Search over biaxial strain in the (001) plane for a given density in Cs2AuF4 (I4/mmm)

The aim is to find the biaxial strain in the (001) plane at which the density of Cs2AuF4 (I4/mmm) comes to 5.649 g/cm³, within 0.010 g/cm³, using PET-MAD-S 1.6 calculations in UPET. Calculations can be carried out only at the following settings: -1.2, 0, +1.2 and +2.4 %.

A first run at 0 % yields 5.844 g/cm³. So far the result is too high, and stretching a crystal usually lowers its density. This points to +1.2 % as the next setting, which yields 5.737 g/cm³.

A straight line through the last two runs reaches the target at about +2.2 %. The nearest available setting is +2.4 %, which gives 5.644 g/cm³. This meets the target of 5.649 g/cm³ within the tolerance, and no further runs are needed after three runs.

For reference, the complete set of runs is collected here in the order they were made.

```
strain (%),density (g/cm³)
0,5.844
1.2,5.737
2.4,5.644
```